Which thickness of a film with (110) faces gives LiF (rock salt) a minimum direct gap of 5.76 eV, within 0.02 eV? Each run is a PBE calculation in CP2K 2026.2. Before the calculations, each structure was relaxed using r2SCAN. Runs are limited to 4.3, 7.2, 10.1 and 12.9 Å.

First run at 10.1 Å: 6.17 eV. Above target. To find the direction, a second run at 7.2 Å: 6.11 eV.

Not far enough yet. 4.3 Å, further on, yields 5.76 eV. This is within the tolerance, so the search ends.